**Worked example: choosing from crystals that contain tellurium by longitudinal speed of sound**

Here we search 13 crystals that contain tellurium for a longitudinal speed of sound of 4.95 km/s, allowing 0.07 km/s either way. Every calculation is a Stillinger-Weber run in LAMMPS, made for one candidate before moving on.

Earlier calculations have provided the volume per atom for every candidate. These are collected in the following table.

\begin{tabular}{lrr}
\hline
candidate & structure & volume per atom (Å³) \\
\hline
ZnCdTeSe & Pmm2 & 28.01 \\
Cd3TeS2 & I-4m2 & 27.61 \\
ZnCd3Te2S2 & Cmm2 & 27.75 \\
Zn3Cd3TeS5 & P3m1 & 23.66 \\
Cd6Te3Se2S & Pm & 30.16 \\
Cd6TeSe4S & P3m1 & 28.15 \\
Zn4Te2SeS & P-42m & 24.92 \\
Zn4Te3Se & Pmm2 & 26.93 \\
Zn4Te2SeS & C2 & 24.92 \\
Zn3Cd2Te5 & R3m & 30.48 \\
CdHg4Te4S & Cm & 31.78 \\
ZnCd2Hg2Te5 & Imm2 & 32.66 \\
ZnCdTe2 & R3m & 31.02 \\
\hline
\end{tabular}

Among crystals that contain tellurium, a larger volume per atom has mostly gone with a lower longitudinal speed of sound in earlier results, and this guides which candidate to try. For the first candidate, ZnCd3Te2S2, we obtain a longitudinal speed of sound of 4.17 km/s. The target has not been reached, and so the next choice is Zn4Te2SeS (P-42m), with a smaller volume per atom (24.92 Å³). This gives 4.91 km/s. This is the crystal we were looking for, so the search ends here.